To find the pressure for which the lattice parameter c of CoW5 (Cmmm) equals 4.3340 Å within 0.0020 Å, we run a series of PBEsol calculations in VASP. We can run calculations at 0, 2.5, 5 and 7.5 GPa, and at no other settings.

We start at 0 GPa, which gives 4.3602 Å.

So far the value is too high. Since pressure usually shortens the lattice parameters, the next run moves to the side that this points to, with 5 GPa, and gives 4.3342 Å. This meets the tolerance, and the search ends here, having taken two runs in total.